# The volume per atom of crystals of space group R-3m and the search for a given value

I searched 14 crystals of space group R-3m for a volume per atom of 12.74 Å³, allowing 0.80 Å³. The calculations were made with optB86b-vdW in VASP, one candidate after another.

Below is the mean atomic mass of every candidate, which did not need to be calculated:

```
candidate   mean atomic mass (u)
Bi3SbTe6                  151.43
TiCo                       53.40
Hf2GaC                    109.68
CoRuSi4                    45.39
NiRuSi4                    45.35
ZrGeO4                     37.98
Ti4AlMo2Sn                 66.13
Zr2FeNi3                   69.06
AgRu                      104.47
Bi2Te2Se                  150.43
Bi3SbS6                    94.11
InAgO2                     63.67
Nb2W3                     147.47
Bi3SbSe6                  122.25
```

Among crystals of space group R-3m, a higher mean atomic mass has mostly gone together with a larger volume per atom in earlier results, and this guided the search. I began with ZrGeO4, whose volume per atom came out as 10.20 Å³. As the value was too low, I moved to TiCo, whose mean atomic mass of 53.40 u is higher. It gave 13.20 Å³. This is the crystal sought. The search took two runs in total.